For Si3CO8 (C2/m), the density depends on the pressure. We look for the setting that gives 4.007 g/cm³, within 0.010 g/cm³, using MACE-MPA-0+D3(BJ) in MACE 0.3.16. Only a fixed set of settings can be run: 0, 4, 8 and 12 GPa.

At 0 GPa, the starting point, the value comes out as 3.917 g/cm³.

Here the result is too low. Since pressure raises the density, we can tell where to look rather than guess. The next run uses 4 GPa, and it yields 4.006 g/cm³.

This meets the target of 4.007 g/cm³ within the tolerance. The search took two runs.